Search over the share of Al replaced by Ga for a specified volume per atom in Sc4Al3InN8 (P2/m)

The aim here is to find the share of Al replaced by Ga at which Sc4Al3InN8 (P2/m) has a volume per atom of 11.015 Å³, within 0.030 Å³, using r2SCAN calculations in the unnamed code. Only the settings 0, 33.3, 66.7 and 100 % are available for runs in this workflow.

We start at 33.3 %, which gives 10.603 Å³. The value is below the target. With only one point, the direction is not yet known, so the next run is at 0 %, giving 10.492 Å³.

The change was in the wrong direction, so we turn back and run at 100 %, which yields 11.017 Å³. The result is close enough to 11.015 Å³, and the search stops here after three runs. For reference, interpolating between runs places exactly 11.015 Å³ at around 99.7 %.